BaSnO3 (cubic perovskite): the biaxial strain in the (111) plane at which a target mean nearest-neighbour distance is reached

Sought is the biaxial strain in the (111) plane at which BaSnO3 (cubic perovskite) has a mean nearest-neighbour distance of 2.2304 Å (within 0.0020 Å). Calculations with HSE06 in the unnamed code are used for this. No settings other than -3, -2, -1 and 0 % are accessible for the runs.

At -2 %, a value of 2.2051 Å is found in the first run. Because stretching a crystal usually moves its atoms apart, a value that is too low indicates on which side the next setting should lie. The setting 0 % was taken and yielded 2.2315 Å. Since the tolerance is satisfied, the search stops at this point, after two runs. About -0.08 % is obtained by interpolation as the setting for exactly 2.2304 Å.